# Target surface energy among films with (111) faces

Which of 10 films with (111) faces has a surface energy of 1.249 J/m², within 0.030 J/m²? Candidates were calculated one at a time with EAM in LAMMPS 22 Jul 2025.

Each candidate's mean nearest-neighbour distance, known from previous calculations, is shown in the table below.

\begin{tabular}{lrrr}
\hline
candidate & crystal structure & film & mean nearest-neighbour distance (Å) \\
\hline
FePd3(111) & Cu3Au type & 6.7 Å & 2.666 \\
Au(111) & fcc & 9.5 Å & 2.779 \\
Al3Ni(111) & Cu3Au type & 13.3 Å & 2.638 \\
Ag3Au(111) & Cu3Au type & 4.8 Å & 2.759 \\
Ag3Pt(111) & Cu3Au type & 6.9 Å & 2.758 \\
AgPt3(111) & Cu3Au type & 4.5 Å & 2.618 \\
MgAg3(111) & Cu3Au type & 4.7 Å & 2.807 \\
Pt(111) & fcc & 11.5 Å & 2.701 \\
CoPd3(111) & Cu3Au type & 6.7 Å & 2.648 \\
Al2Pt(111) & antifluorite & 13.6 Å & 2.535 \\
\hline
\end{tabular}

For films with (111) faces, a larger mean nearest-neighbour distance had mostly gone with a lower surface energy in earlier results, and this was used to decide which candidate to try.

The search began with MgAg3(111), which gave 0.737 J/m². This was too low, so a crystal with a smaller mean nearest-neighbour distance came next: FePd3(111), whose mean nearest-neighbour distance was 2.666 Å. It gave 1.565 J/m². A straight line through the last two results put the target at a mean nearest-neighbour distance of about 2.720 Å. Of the candidates left, Pt(111) came nearest, at 2.701 Å, and gave 1.443 J/m². A linear estimate from the last two results pointed to a mean nearest-neighbour distance of about 2.757 Å. The nearest remaining candidate was Ag3Pt(111) (2.758 Å), which gave 1.249 J/m². This crystal met the target within the tolerance, so the search ended here.